Sought here is a crystal among 11 crystals of space group Im-3m with a transverse speed of sound of 2.23 km/s, within 0.10 km/s. Values come from PET-MAD-S 1.6 in UPET, one candidate at a time.

The mean nearest-neighbour distance of each candidate is known from earlier calculations, as listed below.

| candidate | mean nearest-neighbour distance (Å) |
|---|---|
| Cs3RbAu4 | 3.652 |
| Nb3W5 | 2.789 |
| Ti3W5 | 2.748 |
| Al3GaF12 | 1.799 |
| Mg4Ag3Au | 2.845 |
| MgSc3Ag4 | 2.948 |
| Cs3RbCl4 | 3.551 |
| La4MgZn3 | 3.293 |
| Al4Rh3Ru | 2.583 |
| Al4Co3Ru | 2.490 |
| ZrV3Rh12 | 2.647 |

The choice is guided by earlier results for crystals of space group Im-3m: where the mean nearest-neighbour distance is larger, the transverse speed of sound is mostly lower. The first candidate is Al4Co3Ru, and its transverse speed of sound comes out as 4.57 km/s. Since the result exceeds the target, Cs3RbCl4 follows, with a larger mean nearest-neighbour distance of 3.551 Å, and yields 1.82 km/s. Drawing a straight line through the last two points suggests a mean nearest-neighbour distance of roughly 3.393 Å, so La4MgZn3 (3.293 Å) is next. It gives 1.55 km/s. Contrary to the rule of thumb, La4MgZn3 takes the result away from the target, showing that mean nearest-neighbour distance is not the whole story. Searching continues. Since the result falls short of the target, MgSc3Ag4 follows, with a smaller mean nearest-neighbour distance of 2.948 Å, and yields 2.18 km/s. This is the crystal that was looked for. It meets 2.23 km/s, and the search needed four runs.